**How to find the strain along [001] under uniaxial stress that gives TiSi (Cmmm) a wanted volume per atom**

At which strain along [001] under uniaxial stress does the volume per atom of TiSi (Cmmm) reach 13.991 Å³, within 0.007 Å³? We answer this with calculations using PBEsol in VASP. Runs are available at -3, -2, -1 and 0 % and at no other settings.

A first calculation at 0 % yields 14.096 Å³. A value that is too high can be corrected with some basic physics: stretching a crystal usually gives it more volume. So we move to -1 %. This gives 14.054 Å³. Since the last step helped but fell short, the next run is at -3 %, further along. It gives 13.978 Å³. Since -3 % and -1 % bracket the target, the next run goes in between, at -2 %. The result is 14.012 Å³. No setting reaches the target within the tolerance. The target of 13.991 Å³ lies between the results for the neighbouring settings -3 % and -2 %, but neither result is close enough. The closest is -3 %, with 13.978 Å³. A straight line between the two results reaches the target at about -2.6 %.